Which of 13 crystals of space group P3m1 has a minimum direct gap of 5.00 eV, within 0.10 eV? We calculate the minimum direct gap for one candidate at a time with r2SCAN in VASP. Each candidate's mean atomic mass is known in advance, as the following table shows.

| candidate | mean atomic mass (u) |
|---|---|
| CdPb2Te2Se | 143.50 |
| ZnPbSeS | 95.90 |
| YGaBN3 | 35.24 |
| SrAlSnH | 58.58 |
| Si3GeC4 | 25.62 |
| SrAlGeH | 47.06 |
| MgSnTeSe | 87.40 |
| Al8Sb3As3P2 | 54.24 |
| ZrSi3O8 | 25.29 |
| Ga3AlN4 | 36.52 |
| AgSbSe2 | 96.89 |
| GaAgO2 | 52.40 |
| Zn2CdS3 | 56.56 |

Among crystals of space group P3m1, earlier results indicate that the mean atomic mass and the minimum direct gap tend to move in opposite directions. This is used to guide the choice. We begin with SrAlGeH, whose minimum direct gap comes out as 1.58 eV. The last result is too low, which points to a crystal with a lower mean atomic mass. For ZrSi3O8, with 25.29 u, we get 5.03 eV. This crystal fits the target of 5.00 eV, which ends the search.